The aim is to find the biaxial strain in the (0001) plane at which the density of CdZnS2 (P3m1) reaches 4.484 g/cm³, within 0.009 g/cm³. This is determined by calculations with WC in GPAW 26.7.0. No settings other than -1, 0, +1 and +2 % are accessible to calculation.

Starting at 0 %, the calculation gives 4.602 g/cm³. At this stage the result was too high. It is known that stretching a crystal usually lowers its density. Accordingly, the search moved to +1 %, where the calculated value was 4.545 g/cm³. Drawing a straight line through the two latest results gives about +2.1 % for the target. The run is made at +2 %, the nearest available setting, and yields 4.490 g/cm³. As this is within the tolerance of the target value, no further runs were made. The search required three runs.